Which of 11 crystals of three elements reaches a mean nearest-neighbour distance of 2.5177 Å, within 0.0300 Å? We answer by computing candidates in turn with LDA in VASP.

The mean atomic mass is already known for every candidate, as listed below.

```
candidate                  mean atomic mass (u)
Ga5AsN4 (R3m)                              48.0
MnGaPt (P6_3/mmc)                         106.6
ZrSi5C6 (P3m1)                             25.3
ReW2O9 (P-3m1)                             58.2
Si2PbN4 (I-42d)                            45.6
Si2GeO6 (C222)                             25.0
BaFeO3 (cubic perovskite)                  48.2
VOF (R-3)                                  28.6
NiRu2Si6 (Immm)                            47.7
Al4CuAg (I422)                             46.6
Gd2SO2 (P-3m1)                             75.7
```

Previous results on crystals of three elements indicate that the mean nearest-neighbour distance is mostly larger where the mean atomic mass is higher. The search relies on this trend. The search begins with ReW2O9. Its mean nearest-neighbour distance is 1.8775 Å. The result is too low. We therefore pick a crystal with a higher mean atomic mass: MnGaPt, at 106.6 u. It gives 2.5129 Å. The target, 2.5177 Å, is thus met by this crystal. In total the search took two runs.